Problem: at which pressure does the volume per atom of Si3N4 (P6_3/m) reach 10.22 Å³, within 0.02 Å³? We answer this with PBEsol calculations in VASP. Calculations are available only at the following settings: 0, 3, 6 and 9 GPa.

The first run, at 0 GPa, gives 10.48 Å³. Recall that pressure lowers the volume per atom. The value so far being too high, the next run takes 3 GPa, and the result is 10.35 Å³. The linear estimate from the last two runs is about 6.0 GPa. Taking the nearest setting, 6 GPa, we find 10.23 Å³. Here the result meets the target within the tolerance, and the search is complete after three runs.